The task is to bring the density of ScIn3O6 (R3) to 3.94 g/cm³, within 0.10 g/cm³, by changing the share of In replaced by Al. Each run is a MACE-MPA-0 calculation in MACE 0.3.16. We can only run the calculation at 0, 33.3, 50, 83.3 and 100 %. No other settings are available.

The first run, at 50 %, gives 5.32 g/cm³. We are above the target. To find the direction, we also run at 83.3 %. This gives 4.46 g/cm³. We moved the right way but not far enough. At 100 % we get 3.90 g/cm³. The result lies within the tolerance of the target value. We stop.